Among 12 crystals of three elements, which one reaches a Young's modulus of 71.71 GPa, to within 7.00 GPa? Candidates are calculated one by one with PBE+U in SIESTA. Below, the candidates are listed with their volume per atom, taken from earlier calculations.

\begin{tabular}{lr}
\hline
candidate & volume per atom (Å³) \\
\hline
CsMnF3 (cubic perovskite) & 16.686 \\
TiNiF6 (Fm-3m) & 15.135 \\
CsMgF3 (cubic perovskite) & 15.236 \\
PbTiO3 (cubic perovskite) & 12.653 \\
ZrZnF6 (Fm-3m) & 16.659 \\
TiSiO4 (F-43m) & 21.352 \\
SrTiO3 (cubic perovskite) & 12.476 \\
HfNF (half-Heusler) & 11.627 \\
MgTiO3 (cubic perovskite) & 11.524 \\
MnCO3 (R-3c) & 10.680 \\
CsCaF3 (cubic perovskite) & 18.812 \\
HfNiF6 (Fm-3m) & 16.518 \\
\hline
\end{tabular}

For crystals of three elements, those whose volume per atom is larger have mostly had a Young's modulus that is lower, according to earlier results. That guides which candidate comes next. HfNF is calculated first and gives 249.19 GPa. Since the value is too high, a larger volume per atom is needed. CsCaF3 has 18.812 Å³ and gives 69.32 GPa. With this, the crystal that meets the target of 71.71 GPa is found, and the search ends.